A density of 8.8 g/cm³ is wanted, within 0.1 g/cm³. The candidates are 10 crystals that contain antimony. Each is calculated in turn, with PBE in the unnamed plane-wave code. The mean atomic mass of each candidate is available beforehand. It is shown here.

| candidate | structure | mean atomic mass (u) |
|---|---|---|
| Al3BSb2 | P-3m1 | 56 |
| Ga2BSb3 | P4/mmm | 86 |
| GeSb2Te4 | P6mm | 118 |
| Ge2Sb2Se | P2_1/m | 94 |
| Si2Sb5Se | P3m1 | 93 |
| AuSb | zinc blende | 159 |
| PtSb4 | Im-3m | 136 |
| ScBSbP3 | P4/mmm | 45 |
| GeSb2 | I4/mmm | 105 |
| GaSb2 | rutile | 104 |

For crystals that contain antimony, earlier results indicate that mean atomic mass and density mostly rise together. The candidates are chosen with this in mind.

1. The first candidate is GaSb2. Its density comes out as 5.9 g/cm³.
2. This is too low. So a crystal with a higher mean atomic mass is taken next: AuSb, with 159 u. It gives 8.8 g/cm³.

With this crystal, the search is complete after two runs.